Among 8 crystals of space group Pmm2 that contain phosphorus, we look for a minimum direct gap of 1.40 eV with a tolerance of 0.03 eV. The minimum direct gap of each candidate is calculated with HSE06 in PySCF, one at a time. The structures used here are not relaxed with the same method. They were relaxed earlier with PBEsol. Below, the candidates are listed together with their mean atomic mass, which is known beforehand.

| candidate | mean atomic mass (u) |
|---|---|
| Al2In2Sb3P | 85 |
| Ga4SbAs2P | 73 |
| Al2GaBP4 | 32 |
| AlInAsP | 62 |
| Al2In2As3P | 67 |
| In4SbAs2P | 95 |
| Al3BAs2P2 | 38 |
| B3AsP2 | 28 |

The choice is guided by earlier results for crystals of space group Pmm2 that contain phosphorus. In these, the crystals with a higher mean atomic mass mostly have a smaller minimum direct gap.

1. The first calculation is for In4SbAs2P and gives 0.23 eV.
2. The result is below the target. The next choice is a crystal with a lower mean atomic mass: Al3BAs2P2, at 38 u. It gives 1.41 eV.

The value is within the tolerance. This crystal is therefore the one sought, and the search ends after two runs.